The strain along [100] under uniaxial stress is varied until the calculated minimum direct gap of Si5Ge3 (Cm) comes within 0.01 eV of 0.81 eV. All runs use PBEsol in GPAW. The admissible settings for a run are limited to 0, +1, +2 and +3 %.

At +2 %, the first run yields 0.71 eV. With the value too low and the trend unknown, the next run is placed at +3 %, giving 0.66 eV. The straight line through the two most recent points crosses the target at about 0.0 %. A run at 0 %, the nearest available setting, gives 0.81 eV. This result lies within the tolerance, and the search ended.